You wanted to know at which strain along [010] under uniaxial stress NbAlO4 (C2/m) has a volume per atom of 12.258 Å³, to within 0.009 Å³. I ran PET-OMat-S in UPET at several settings to find out. For the setting itself, the options are limited to -1.6, -0.8, 0, +0.8 and +1.6 %.

The first run, at 0 %, gave 12.220 Å³. With the current value too low, and given that stretching a crystal usually gives it more volume, the sensible next step was +0.8 %. It produced 12.261 Å³. Since that falls inside the tolerance, no further runs were needed. In total it took two runs. Interpolating between the runs, exactly 12.258 Å³ would be reached at about +0.741 %.